Finding the strain along [100] under uniaxial stress that gives SiGeO4 (Cmmm) the wanted transverse strain

This search looks for the strain along [100] under uniaxial stress at which the transverse strain of SiGeO4 (Cmmm) equals -0.236 %, with a tolerance of 0.030 %. The calculations are done with MACE-MPA-0+D3(BJ) in MACE. Results can be obtained at -2, -1, +1 and +2 %, but not at intermediate settings.

Run one is made at +1 % and gives -0.123 %.

The current result is too high, and a crystal that is stretched in one direction usually shrinks across it. This points to +2 % as the next setting. The run there gives -0.234 %.

The search ends here, after two runs. The result is within the tolerance.